There are 9 candidates, all of them crystals that contain indium. We want one with a band gap of 1.598 eV, accurate to 0.060 eV. The calculations use PBE+D2, run in Quantum ESPRESSO 7.5. All crystal structures had been optimized with PBEsol before the calculations. The following table lists the mean atomic mass of each candidate, which is known beforehand.

```
candidate,mean atomic mass (u)
In4SbAs2P (Pm),95.23
AlIn5N6 (P31m),57.09
Y2AlInN4 (P3m1),46.96
In4As3P (R3m),89.38
ScIn3N4 (P-43m),55.68
In3SbAs2 (Cm),102.68
ScZnInO4 (R3m),41.31
In3SbP2 (P3m1),88.03
Al2GaInSe6 (P-3m1),71.23
```

Earlier results for crystals that contain indium show a trend. Those with a higher mean atomic mass mostly have a smaller band gap. We use this to guide the choice.

A first calculation for In4As3P yields a band gap of 0.000 eV. This is too low. So we choose a crystal with a lower mean atomic mass: ScZnInO4, with 41.31 u. It gives 1.890 eV. A linear estimate from the last two results suggests a mean atomic mass of about 48.74 u. Among those left, Y2AlInN4 is nearest, at 46.96 u. Its result is 1.218 eV. Step one is to fix the range. By the search rule and the results so far, the mean atomic mass of the wanted crystal lies between 41.31 u and 46.96 u. Step two is to compare the untried candidates with this range. No candidate falls within it. The closest result stays with ScZnInO4, at 1.890 eV.